# Screening crystals of space group C2 by mean nearest-neighbour distance

This search covers 10 crystals of space group C2. The target is a mean nearest-neighbour distance of 2.2657 Å, within 0.0300 Å. We run SCAN in VASP for one candidate at a time.

The table below lists the known mean atomic mass of each candidate.

| candidate | mean atomic mass (u) |
|---|---|
| In2TeS2 | 84 |
| TiGeSn2Se4S4 | 67 |
| LaScSi2O7 | 32 |
| Ta3NbAs3P | 111 |
| Si3GeSnC3 | 39 |
| Hf2CN | 96 |
| In2SeS2 | 75 |
| SiGeSn2Se4S4 | 65 |
| Si3GeO8 | 24 |
| ZrGeSn2Se4S4 | 70 |

Earlier results for crystals of space group C2 show a pattern. Those with a higher mean atomic mass mostly have a larger mean nearest-neighbour distance. This guides our choice.

First we calculate Si3GeO8. Its mean nearest-neighbour distance is 1.6243 Å. The result is too low. Next comes a crystal with a higher mean atomic mass. We take In2SeS2 (75 u) and get 2.5789 Å. A linear estimate from the last two results gives a mean atomic mass of about 58 u. Among the crystals left, SiGeSn2Se4S4 is nearest, at 65 u. It gives 2.2660 Å. This value is close enough to 2.2657 Å. We have found our crystal.